This study searches 11 sheets that contain platinum for an ionisation energy of 5.44 eV within 0.04 eV. Each candidate is evaluated in turn with PBE as implemented in CP2K 2026.2. The calculations employ structures relaxed in advance with PBE+D3(BJ).

The candidates are listed below together with their band gap, as obtained in earlier calculations.

```
candidate                             form  band gap (eV)
HfPt2S6                       single layer            1.3
Pt2SnSe6                          2 layers            0.5
PtO2        turned 180°, O over a deeper O            1.5
PtSnSe4                           2 layers            0.6
Hf4PtSe2S8                    single layer            0.9
PtSn2Se4S2                    single layer            1.1
PtS2                 turned 180°, S over S            1.4
PtSnS4                            2 layers            1.1
VPt2Se6                           2 layers            0.2
HfPt2Se6                          2 layers            0.6
PtSe2                 parallel, Se over Se            0.9
```

For sheets that contain platinum, earlier data suggest that the ionisation energy is mostly higher where the band gap is larger, which is used to direct the search. PtO2 is calculated first and gives 6.95 eV. Since the result lies above the target, the next candidate should have a smaller band gap. The choice is Pt2SnSe6 (0.5 eV), giving 5.07 eV. With the value too low, a larger band gap is sought, and Hf4PtSe2S8 (0.9 eV) is selected. It returns 5.97 eV. As this exceeds the target, a crystal with a smaller band gap is chosen next: PtSnSe4, with 0.6 eV, which gives 5.44 eV. Agreement with 5.44 eV is achieved within the tolerance, identifying this crystal as the one sought.